Which of the crystals of space group Amm2 reaches a target minimum direct gap

The question is which of 10 crystals of space group Amm2 has a minimum direct gap of 0.5 eV, to within 0.1 eV. We answer it with r2SCAN calculations in VASP, one candidate at a time. We collect the volume per atom of the candidates, taken from earlier calculations, in the following table.

```
candidate   volume per atom (Å³)
VIn2PO8                    12.85
ScTaSn2O6                  13.90
ScTaPb2O6                  13.88
Ta3VSe10                   32.07
Li5PS4Cl2                  18.40
TaPb2BiO6                  16.87
HfTiAl4O10                 10.56
ScTaGe2O6                  13.44
KYSn2O6                    13.25
TaNb2AsO10                 15.90
```

We rely on earlier results for crystals of space group Amm2, in which a larger volume per atom mostly accompanies a smaller minimum direct gap, to select among the candidates. The search begins with TaPb2BiO6, which yields 2.2 eV. Being above the target, this points to a crystal with a larger volume per atom, and Ta3VSe10, at 32.07 Å³, yields 0.5 eV. The result identifies this crystal as the one sought.